### Locating the share of S replaced by Te that yields a desired lattice parameter c for MgCd2S3 (Imm2)

The aim is a lattice parameter c of 4.41 Å (tolerance 0.03 Å) for MgCd2S3 (Imm2), to be reached by varying the share of S replaced by Te. Calculations use r2SCAN in VASP. The accessible settings are restricted to 0, 33.3, 66.7, 83.3 and 100 %.

The search begins at 100 %, with a result of 4.62 Å. The first run used a setting at one end of the available range and gave a value above the target, so only settings on one side remain. The next run, at 66.7 %, gives 4.43 Å. This lies within the tolerance, and the search ends after two runs.